### Finding the biaxial strain in the (001) plane that gives Ge (diamond) a target mean nearest-neighbour distance

The aim was a mean nearest-neighbour distance of 2.472 Å for Ge (diamond), to within 0.001 Å, by adjusting the biaxial strain in the (001) plane. The calculations used SCAN in VASP. The available settings are limited to -1, -0.5, 0, +0.5 and +1 %, so the answer has to be taken from among these.

At 0 %, the calculation gives 2.461 Å. At this point the result is too low. It is known that stretching a crystal usually moves its atoms apart, so the search moves to +1 %. This gives 2.472 Å. The result is within the tolerance, which ends the search after two runs.